The question is which of 9 films that contain strontium has a surface energy of 0.52 J/m², within 0.04 J/m². I calculate the surface energy with SevenNet-l3i5 in SevenNet, one candidate at a time. The table below lists the mean nearest-neighbour distance of each candidate from earlier calculations.

| candidate | crystal structure | film | mean nearest-neighbour distance (Å) |
|---|---|---|---|
| Sr3Ca(111) | Cu3Au type | 6.8 Å | 4.08 |
| SrCa3O4(11-20) | R-3m | 5.2 Å | 2.37 |
| BaSrHgAs2(11-20) | P3m1 | 6.9 Å | 2.91 |
| Sr2ScVO6(100) | I4/m | 11.1 Å | 2.00 |
| Sr2ZrTiO6(100) | I4/m | 8.4 Å | 2.07 |
| Sr2MgWO6(100) | I4/m | 8.3 Å | 2.02 |
| Sr2TiO4(001) | I4/mmm | 6.3 Å | 2.18 |
| SrSc2HfGe2(100) | I4mm | 6.3 Å | 2.84 |
| SrAu2(11-20) | P6/mmm | 12.0 Å | 2.97 |

For films that contain strontium, earlier results show the surface energy mostly falling as the mean nearest-neighbour distance rises. I use this to pick the next candidate.

Sr3Ca(111) goes first, at 0.11 J/m². Since the result lies below the target, I pick SrAu2(11-20), whose mean nearest-neighbour distance is smaller at 2.97 Å. It gives 0.55 J/m². This lies within the tolerance, so the search ends with this crystal after two runs.